The uniaxial stress of Pt2TeSeS2 (C2/m) should reach −1.1 GPa, within 0.1 GPa. The strain along [010] under uniaxial stress needed for this is found by r2SCAN+D3(BJ) calculations in VASP 6.6.1. The available settings are limited to -1, -0.5, +0.5 and +1 %.

The run at −0.5 % comes first and gives −0.6 GPa. Because more stretching needs more tensile stress, a value that is too high points to the next setting, −1 %. It gives −1.1 GPa. The run at −1 % gives −1.1 GPa and meets the target of −1.1 GPa, after two runs.